To find the biaxial strain in the (010) plane at which the in-plane stress of FeAs (Pnma) comes to -1.871 GPa (within 0.400 GPa), I ran MACE-MPA-0 calculations in MACE. The available runs are at -2.4, -1.2, +1.2 and +2.4 %, and computing at any other setting was not possible.

First try: +2.4 %, which gives 3.666 GPa. Given that more stretching needs more tensile stress and that the result is too high, -1.2 % is next. That run returned -2.051 GPa. That is within tolerance of the target, so the search stops here. Between the runs, an interpolation puts exactly -1.871 GPa at roughly -1.09 %.